Tuning the volume per atom of GeO2 (rutile) by pressure

Calculations with PBEsol, done in VASP, are used to find the pressure at which the volume per atom of GeO2 (rutile) comes to 8.98 Å³, within a tolerance of 0.02 Å³. For reference, the available settings are 0, 3, 6, 9 and 12 GPa, and no others.

Starting at 9 GPa, the calculation gives 9.09 Å³.

The value so far is too high. Since pressure lowers the volume per atom, the next run moves to 12 GPa, which gives 8.99 Å³.

This falls within the tolerance, so the search is complete.